Calculations with SevenNet-0 in SevenNet determine the biaxial strain in the (111) plane at which the in-plane stress of MnPtSn (half-Heusler) comes to -2.044 GPa, within 0.200 GPa. Settings other than -2, -1, +1 and +2 % are not available.

First run: -1 %, with -1.027 GPa. So far the value is too high, and more stretching needs more tensile stress. This points to -2 %, which gives -2.038 GPa. This meets the target within the tolerance, and no further runs are needed.